**Choosing the biaxial strain in the (001) plane to tune the strain normal to the plane of SiGeSn2O8 (Pmmm)**

Using SIESTA and AM05, we sought the biaxial strain in the (001) plane at which the strain normal to the plane of SiGeSn2O8 (Pmmm) comes to 0.349 %, with a tolerance of 0.030 %. The calculations are limited to -1, -0.5, +0.5 and +1 %.

Starting at -0.5 %, we obtain 0.174 %. The value so far is too low. Since a crystal that is stretched in a plane usually gets thinner across it, the next setting is -1 %, which gives 0.348 %. The target, 0.349 %, is met within tolerance, and the search ends.